# Finding the biaxial strain in the (001) plane at which K2TaNbO6 (P4mm) reaches a wanted minimum direct gap

This search targets a minimum direct gap of 2.524 eV (within 0.020 eV) for K2TaNbO6 (P4mm), varying the biaxial strain in the (001) plane. All runs use PBE in VASP. Runs can be performed at -2, -1, 0, +1 and +2 %, but not at any intermediate setting.

We start at -1 %, which gives 2.464 eV. The result falls short of the target, and with one point the direction is unclear. At -2 % we obtain 2.513 eV. This matches the target of 2.524 eV within the tolerance, so the search ends.